This example shows how to search 15 films that contain gallium for a band gap of 1.559 eV, to within 0.060 eV, by calculating the band gap of one candidate at a time with r2SCAN in VASP. The table below lists the mean nearest-neighbour distance of each candidate, taken from earlier calculations.

```
candidate         crystal structure    film  mean nearest-neighbour distance (Å)
Ga2Te5(100)                    I4/m   3.9 Å                                2.676
GaInTe2(11-20)                 R-3m   8.5 Å                                2.800
Ga4CdSb4S(11-20)                R3m   4.3 Å                                2.521
AlGaNi2(110)                Heusler   6.1 Å                                2.437
Ga2SbAs(11-20)                 P3m1   8.3 Å                                2.482
Ga3Sb2As(100)                 I-4m2   6.3 Å                                2.557
GaAlAs2(010)                     Cm   6.0 Å                                2.429
AlGa4Sb5(100)                  Imm2   6.5 Å                                2.653
Ga3AlAs4(11-20)                P3m1   6.0 Å                                2.431
AlGaAsN(11-20)                  R3m   7.1 Å                                2.001
GaAs(001)                      Pa-3   6.9 Å                                2.423
Ga2Cu(001)                   P4/mmm   5.8 Å                                2.616
Ga3In2SbAs4(100)              I-4m2   4.2 Å                                2.475
YGaPt(10-10)                  P-62m  12.6 Å                                2.727
ZrGa2(010)                     Cmmm   6.4 Å                                2.810
```

We can use earlier results for films that contain gallium here: those with a larger mean nearest-neighbour distance mostly have a smaller band gap, so this guides the choice. First, GaAlAs2(010): the calculation gives 1.242 eV. Too low. Following the rule of thumb, we move to a smaller mean nearest-neighbour distance and try GaAs(001) (2.423 Å), which gives 1.572 eV. The result is near enough to 1.559 eV, and this crystal is the one we wanted.